### Search for a target substitution energy among phosphorus-doped crystals that contain nitrogen

Calculations with PBEsol in VASP, carried out for one candidate at a time, are used to find which of 11 phosphorus-doped crystals that contain nitrogen has a substitution energy of 1.308 eV within 0.100 eV.

From earlier calculations, the candidates have the following values of change in volume per atom.

<table>
<tr><th>candidate</th><th>crystal structure</th><th>defect</th><th>change in volume (%)</th></tr>
<tr><td>Ta2W3CN4</td><td>P-6m2</td><td>P-doped, cell of 40 atoms</td><td>1.9</td></tr>
<tr><td>Zr3CN</td><td>R3c</td><td>P-doped, cell of 30 atoms</td><td>3.1</td></tr>
<tr><td>ZrHf3C2N2</td><td>P4mm</td><td>P-doped, cell of 32 atoms</td><td>2.7</td></tr>
<tr><td>Zr3TiN4</td><td>P4/mmm</td><td>P-doped, cell of 32 atoms</td><td>3.5</td></tr>
<tr><td>Ca6Pb2SeN</td><td>Fm-3m</td><td>P-doped, cell of 40 atoms</td><td>-0.2</td></tr>
<tr><td>Sc3ZrN4</td><td>Pm-3m</td><td>P-doped, cell of 32 atoms</td><td>3.4</td></tr>
<tr><td>Ga4As3N</td><td>P-43m</td><td>P-doped, cell of 32 atoms</td><td>-0.8</td></tr>
<tr><td>GaAlN2</td><td>P3m1</td><td>P-doped, cell of 36 atoms</td><td>3.9</td></tr>
<tr><td>Hf2CN</td><td>R-3m</td><td>P-doped, cell of 28 atoms</td><td>3.1</td></tr>
<tr><td>TiMo3CN3</td><td>P3m1</td><td>P-doped, cell of 32 atoms</td><td>2.7</td></tr>
<tr><td>Hf8N5</td><td>P-4m2</td><td>P-doped, cell of 26 atoms</td><td>3.8</td></tr>
</table>

Earlier calculations on phosphorus-doped crystals that contain nitrogen indicate that change in volume per atom and substitution energy mostly rise together: a larger change in volume per atom usually accompanies a higher substitution energy. The candidates are chosen accordingly.

P-doped Ga4As3N is taken first and gives -0.260 eV. The value lies below the target. The search therefore moves to P-doped Ta2W3CN4, with a larger change in volume per atom of 1.9 %, and obtains 1.239 eV. This crystal thus meets the target of 1.308 eV within the tolerance and ends the search after two runs.